Sifting through crystals that contain carbon for a given formation energy

There are 10 crystals that contain carbon to choose from, and the target is a formation energy of 1.600 eV/atom, within 0.030 eV/atom. Each candidate gets its own rVV10 calculation in the unnamed plane-wave code.

The table below lists the volume per atom of each candidate, taken from earlier calculations.

| candidate | structure | volume per atom (Å³) |
|---|---|---|
| Te2H16C11 | P-1 | 10.1 |
| H2SeC6S2Br2 | P-1 | 16.4 |
| Si6GeSn2PbC6 | Pm | 16.1 |
| Si3Ge2SnC6 | P-62m | 16.4 |
| GePbC2 | P-6m2 | 19.0 |
| GeSn6C5 | P3m1 | 18.7 |
| Nb2Si3Sn2C3 | P3m1 | 15.8 |
| As2TeH4C | P2_1/c | 18.9 |
| PdH12C12N2Cl4 | P-1 | 11.5 |
| TeH5C5N3 | P-1 | 12.0 |

Guided by earlier results for crystals that contain carbon, the search relies on the finding that those with a larger volume per atom mostly show a higher formation energy.

A calculation for Nb2Si3Sn2C3 opens the search and yields 0.381 eV/atom.

Below the target, then. Next in line is As2TeH4C, chosen for its larger volume per atom of 18.9 Å³, and it gives 0.503 eV/atom.

Since the value is below the target, GePbC2 follows, its volume per atom of 19.0 Å³ being larger. It returns 1.586 eV/atom.

This is the crystal the search was looking for, found after three runs.